Picking a crystal by its minimum direct gap from crystals that contain fluorine

We search 11 crystals that contain fluorine for one with a minimum direct gap of 3.316 eV, allowing 0.200 eV either way. Each candidate is calculated on its own, with PBEsol in VASP 6.6.1. Here is the formation energy for each candidate, as found in earlier calculations:

| candidate | formation energy (eV/atom) |
|---|---|
| RbBiF4 (R-3m) | -2.589 |
| RbNaMg2F6 (P4/mmm) | -3.254 |
| ScCN2F (Cmcm) | -1.567 |
| Na2HF (P4/mmm) | -1.457 |
| Sr2OF2 (Cmmm) | -3.240 |
| Li2PbF6 (P321) | -2.406 |
| NaLi2F3 (P2/m) | -2.830 |
| BaNaF3 (cubic perovskite) | -3.295 |
| Cs2IF (P4/mbm) | -2.121 |
| CaHF (P4/nmm) | -2.269 |
| CsBe2BO3F2 (R32) | -2.888 |

Earlier results tell us something useful about crystals that contain fluorine: when the formation energy is higher, the minimum direct gap is mostly smaller. This guides which candidate we pick. Our first candidate, RbNaMg2F6, gives 6.887 eV. Too high. So we look for a higher formation energy and choose Cs2IF, at -2.121 eV/atom. Its result is 3.163 eV. This crystal meets the target of 3.316 eV, so no more candidates need to be checked. In total the search took two runs.